We ask at which biaxial strain in the (001) plane the minimum direct gap of InBAsP (Pmn2_1) reaches 0.688 eV, within 0.007 eV, and answer this with calculations using GLLB-SC in GPAW. All calculations start from structures that PBEsol had already relaxed. Runs are available at -2.4, -1.6, -0.8 and 0 % and at no other settings.

The search starts at 0 %, where the result is 0.598 eV.
Because the opening run already sits at the end of the range and falls short of the target, the search can only continue in one direction. The next run uses -1.6 % and yields 0.687 eV.
This meets the target of 0.688 eV within the tolerance, so no further runs are needed.